The task is to find the pressure at which BP (zinc blende) has a volume per atom of 11.90 Å³, within 0.02 Å³. The calculations are carried out with PBE in the unnamed code. Calculations are possible at -2, 0, 0.9 and 4.5 GPa, but not at any setting in between.

The first calculation is made at 4.5 GPa and gives 11.46 Å³. Our value is too low. It is known that pressure lowers the volume per atom, so the search continues with 0 GPa. This gives 11.76 Å³. A straight line through the last two runs reaches the target at about -2.10 GPa. The nearest available setting is -2 GPa, which gives 11.91 Å³. This result is close enough to the target, so no further runs are needed.

The runs discussed so far are summarised below, in the order in which they were performed.

| pressure (GPa) | volume per atom (Å³) |
|---|---|
| 4.5 | 11.46 |
| 0 | 11.76 |
| -2 | 11.91 |